For Si2GeSnC2 (Cm), the biaxial strain in the (100) plane is to be found at which the density equals 4.92 g/cm³ within 0.01 g/cm³. Runs are made with PBE in VASP 6.6.1. Runs are limited to the following settings: -1.5, -0.75, 0, +0.75 and +1.5 %.

At 0 %, a value of 4.86 g/cm³ is obtained. A value that is too low has been obtained up to this point. Given that stretching a crystal usually lowers its density, the next run is made at -1.5 %. The result is 4.97 g/cm³. The last two runs, joined by a straight line, put the target at roughly -0.82 %. The run is made at -0.75 %, the nearest available setting, and gives 4.92 g/cm³. The result agrees with the target, 4.92 g/cm³, to within the tolerance. The search is therefore stopped.